**Finding a target minimum optical phonon frequency among crystals of space group Pm**

We search among 9 crystals of space group Pm for one with a minimum optical phonon frequency of 37 cm⁻¹. A difference of 1 cm⁻¹ is allowed. Each candidate is calculated in turn with rVV10 in the unnamed plane-wave code. The table shows the mean nearest-neighbour distance for each candidate. These values come from earlier calculations.

```
candidate,mean nearest-neighbour distance (Å)
HgSnS2,2.826
HfTiS6,2.320
SnPb3Te2Se2,3.071
HfTiO6,1.805
As3PTe6,2.738
BiSbAs2O8,1.792
Na2C2SN2O,1.547
HfTiSe6,2.592
HfTiTe6,2.898
```

For crystals of space group Pm, earlier results link mean nearest-neighbour distance and minimum optical phonon frequency. Where the mean nearest-neighbour distance is larger, the minimum optical phonon frequency is mostly lower. This helps us pick candidates. The first candidate is Na2C2SN2O. Its minimum optical phonon frequency comes out as 49 cm⁻¹. The value is above the target. Next comes BiSbAs2O8, whose mean nearest-neighbour distance is larger at 1.792 Å. The result is 37 cm⁻¹. With this crystal the search is complete.